Finding the pressure at which BN (wurtzite) has the effective electron mass we want

Which pressure brings the effective electron mass of BN (wurtzite) to 1.03 mₑ? We accept anything within 0.01 mₑ. To find out, we run GFN1-xTB in tblite. There are runs at 2.5, 5, 7.5 and 10 GPa. Those are the only settings we can use.

First try: 7.5 GPa. That gives 1.08 mₑ. Too high. With only one point, the direction is unclear. A second run at 2.5 GPa gives 1.22 mₑ.

From a straight line through the last two runs, the target sits at roughly 9.3 GPa. Running at 10 GPa, the closest option, gives 1.04 mₑ. This is close enough to 1.03 mₑ. We are done, after three runs.